Finding the share of Si replaced by Ge that gives MnFe2Si (Heusler) a chosen lattice parameter a

We look for the share of Si replaced by Ge that brings the lattice parameter a of MnFe2Si (Heusler) to 5.523 Å within 0.005 Å, calculating with PBEsol in the unnamed plane-wave code. We can perform runs at 0, 33.3, 66.7 and 100 %, but at no other settings.

We begin at 33.3 %, which yields 5.551 Å.
The value lies above the target, and a single point does not tell the direction, so we try 100 % next and obtain 5.614 Å.
From the last two results a linear estimate of 4 % follows. The nearest available setting to this is 0 %, which gives 5.520 Å.
At 0 %, with 5.520 Å, the target is met, after three runs in total.